## The strain along [110] under uniaxial stress that gives RuGe (P2_13) a chosen volume per atom

Calculations with PBEsol, run in VASP, were used to find the strain along [110] under uniaxial stress that brings the volume per atom of RuGe (P2_13) to 14.037 Å³, allowing a deviation of 0.008 Å³. Calculations for this entry are available only at -3, -2, -1 and 0 %.

A first calculation at 0 % returns 14.090 Å³.

So far the result is too high. It is known that stretching a crystal usually gives it more volume, so -2 % is the natural next step, and it gives 13.982 Å³.

A linear estimate from the last two results puts the target near -1.0 %, so the next run is at -1 %, the closest setting available, and gives 14.035 Å³.

This result lies within the tolerance, and the search ends.

Below, the same runs are set out one per row, following the order in which they were made.

```
strain (%)	volume per atom (Å³)
0	14.090
-2	13.982
-1	14.035
```